Target: a density of 5.55 g/cm³ for In4SbP2N (R3m), within 0.01 g/cm³. Setting: biaxial strain in the (0001) plane. Method: PBEsol in VASP 6.6.1. Calculations are available only at -0.5, 0, +0.5 and +1 %.

The first run, at 0 %, gives 5.51 g/cm³. So far the value is too low. The next setting is -0.5 %, chosen because stretching a crystal usually lowers its density. It gives 5.55 g/cm³. This is within the tolerance of the target, so the search stops.